**A target minimum direct gap among crystals that contain aluminium**

This exercise looks for a minimum direct gap of 3.241 eV, within 0.100 eV, among 9 crystals that contain aluminium. Candidates are run one after the other with PBE in CP2K 2026.2.

Known values of the mean nearest-neighbour distance from earlier calculations are given for all candidates in the table below.

\begin{tabular}{lrr}
\hline
candidate & structure & mean nearest-neighbour distance (Å) \\
\hline
Al2InN3 & Cm & 1.94 \\
AlInO3 & R3c & 1.96 \\
AlGa2Sb3 & Imm2 & 2.70 \\
ScAl6InN8 & R-3m & 2.09 \\
VAlO4 & P6\_3mc & 1.72 \\
Sc3AlN4 & C2/m & 2.18 \\
ScAlBN3 & P-3m1 & 1.77 \\
AlInB2P4 & Amm2 & 2.15 \\
LaYAl2O6 & P-3m1 & 1.96 \\
\hline
\end{tabular}

The search is guided by earlier results for crystals that contain aluminium: where the mean nearest-neighbour distance is larger, the minimum direct gap is mostly smaller.

For Al2InN3, the first candidate, the calculation gives 1.613 eV. We need a higher value and therefore a smaller mean nearest-neighbour distance. The next candidate, VAlO4 (1.72 Å), yields 3.219 eV. With this result the target of 3.241 eV is met, and the search among the crystals is complete.